## Searching crystals that contain lutetium for a crystal with a given Young's modulus

The search covers 12 crystals that contain lutetium and stops at one whose Young's modulus is 87 GPa, within 5 GPa. Calculations use MACE-MPA-0 in MACE, one candidate per run.

The table below collects the volume per atom of all candidates, as obtained in earlier calculations.

| candidate | structure | volume per atom (Å³) |
|---|---|---|
| Lu2MgHfO6 | R3 | 12.631 |
| Lu4TiSe4O4 | C2/m | 18.294 |
| NaLu2AgO4 | I-4m2 | 13.472 |
| LuNbO4 | P2/c | 12.067 |
| LuYAl2O6 | P-3m1 | 11.727 |
| LuTiB4 | Immm | 9.889 |
| Lu4HfSe4O4 | C2/m | 18.818 |
| LuYO3 | R3c | 14.212 |
| LuGaGe | P-6m2 | 19.643 |
| LuAuO2 | P6_3/mmc | 15.774 |
| Lu2GaInO6 | P-6m2 | 13.071 |
| LuPtBi | half-Heusler | 24.410 |

In crystals that contain lutetium, the Young's modulus is mostly lower when the volume per atom is larger, as earlier results show. The search uses this trend to pick candidates.

The search starts with LuAuO2, which gives 115 GPa. The result is too high, so the next candidate has a larger volume per atom: Lu4TiSe4O4, with 18.294 Å³. It gives 113 GPa. Too high. The next candidate, Lu4HfSe4O4, has a larger volume per atom of 18.818 Å³ and gives 104 GPa. The result lies above the target. Next is LuGaGe, whose volume per atom of 19.643 Å³ is larger, and the calculation gives 84 GPa. The result is close enough to the target, and the search stops at this crystal.